The task is to find the biaxial strain in the (001) plane at which the density of ZnCdSeS (Pmm2) reaches 4.93 g/cm³, within 0.01 g/cm³, using PBE calculations in VASP 6.6.1. Only the settings -3, -2, -1 and 0 % were available for the runs.

A first run is made at 0 % and gives 4.85 g/cm³.

So far the result is too low, and because stretching a crystal usually lowers its density, the search moves to -2 %. There the calculation gives 4.93 g/cm³.

That result lies close enough to 4.93 g/cm³, so no further run is needed.